**Finding a match for a specified mean nearest-neighbour distance among crystals that contain cadmium**

The goal was to identify which of 11 crystals that contain cadmium has a mean nearest-neighbour distance of 1.97 Å to within 0.03 Å. For this purpose, the mean nearest-neighbour distance was calculated with MACE-MPA-0+D3(BJ) in MACE, one candidate after another.

Each candidate's mean atomic mass was known beforehand and is given in the table below.

| candidate | mean atomic mass (u) |
|---|---|
| Mg3Zn4CdO8 (P3m1) | 35.9 |
| CdTe2 (Pa-3) | 122.5 |
| Li2CdGeS4 (Pmn2_1) | 40.9 |
| Zn2Cd2GePbO8 (Pmm2) | 54.5 |
| Zn2Cd2Te2SeS (Amm2) | 90.2 |
| Ga3InCd2O8 (R-3m) | 48.3 |
| MgCd3Se2S2 (Pm) | 72.9 |
| Zn2Al2CdO6 (R3m) | 35.7 |
| GaInCdO4 (R3m) | 51.6 |
| Cd8TeSe3S4 (Pm) | 87.0 |
| Zn3Cd5Te8 (Cm) | 111.2 |

Since earlier results for crystals that contain cadmium show that a larger mean nearest-neighbour distance is mostly found where the mean atomic mass is higher, the search was directed accordingly.

The first candidate, Cd8TeSe3S4, gives a mean nearest-neighbour distance of 2.59 Å.

The value exceeds the target, and we therefore selected Zn2Al2CdO6, whose mean atomic mass of 35.7 u is lower. Its calculation gives 1.96 Å.

The crystal thus meets the target of 1.97 Å within the tolerance and is the one the search was aimed at.